Share of Sn replaced by Hf as a handle on the density of Sn4TeSe2S5 (Cm)

In this exercise, the share of Sn replaced by Hf is varied until the density of Sn4TeSe2S5 (Cm) lies within 0.07 g/cm³ of 5.26 g/cm³. The density is calculated with PBE in the unnamed code. For this exercise, the available settings are limited to 0, 25, 50, 75 and 100 %.

We start at 25 % and obtain 5.11 g/cm³. With the result below the target and only one run done, the direction is unclear. A run at 75 % gives 5.93 g/cm³. The target lies between the results at 25 % and 75 %, so the next run is at 50 %, between the two. It gives 5.46 g/cm³. Between the neighbouring settings 25 % and 50 %, the results bracket 5.26 g/cm³, yet both miss the tolerance. Of the two, 25 % comes closest with 5.11 g/cm³. Interpolating linearly, the target would be reached near 36 %.